Effect of strain along [111] under uniaxial stress on the mean nearest-neighbour distance of Si4Ge3C (P-43m)

The search determines the strain along [111] under uniaxial stress at which the mean nearest-neighbour distance of Si4Ge3C (P-43m) reaches 2.1701 Å to within 0.0004 Å, using PBE calculations in VASP. The computed data cover only the settings 0, +1, +2 and +3 %.

The first run, at 0 %, gives 2.1641 Å. The result is too low, and because stretching a crystal usually moves its atoms apart, the correction points toward +2 %. The run there gives 2.1701 Å. This is within the tolerance of the target, and the search ends.